Problem: for Mo4Se7S (P3m1), which biaxial strain in the (0001) plane brings the density to 6.392 g/cm³ within 0.020 g/cm³? Each trial is a PET-MAD-S 1.6+D3(BJ) calculation in UPET 0.3.1. The available settings are limited to -2, -1, 0, +1 and +2 %.

The first run, at 0 %, gives 6.600 g/cm³. The value is too high. We know that stretching a crystal usually lowers its density, so +1 % is the setting to try, and it yields 6.492 g/cm³. A straight line through the last two runs reaches the target at about +1.9 %. The nearest available setting is +2 %, which gives 6.388 g/cm³. Close enough to 6.392 g/cm³, within the tolerance. Done.